Below, the strain along a shortest lattice vector under uniaxial stress is varied for In6Se5S (single layer) until its band gap lies within 0.01 eV of 1.97 eV. The calculations were done in VASP 6.6.1 with r2SCAN. Calculations are available only at the following settings: -2, -1, 0, +1 and +2 %.

Starting at −1 %, we obtain 2.04 eV. This value is too high. With only one run we cannot tell in which direction to move, so we try −2 % next and get 2.10 eV.

From a linear estimate based on the last two runs, the target should lie at about +0.2 %. Running at 0 %, the closest available setting, gives 1.97 eV. The result lies within the tolerance, and no further runs are needed.